Using r2SCAN+rVV10 in VASP, we search for the biaxial strain in the (010) plane that gives TiAlCoMo (Pmmm) a density of 6.832 g/cm³, within 0.020 g/cm³. The settings available for the runs were -3, -1.5, 0, +1.5 and +3 %, and no others.

At -3 %, the first calculation gives 7.162 g/cm³. The value so far is too high. Since stretching a crystal usually lowers its density, the next setting should lie on the side that corrects this, so we try 0 %, which gives 6.940 g/cm³.

Going by a straight line through the last two runs, the target lies at about +1.5 %. So the next run is at +1.5 %, the nearest possible setting, which gives 6.827 g/cm³. With this result inside the tolerance, we can stop the search.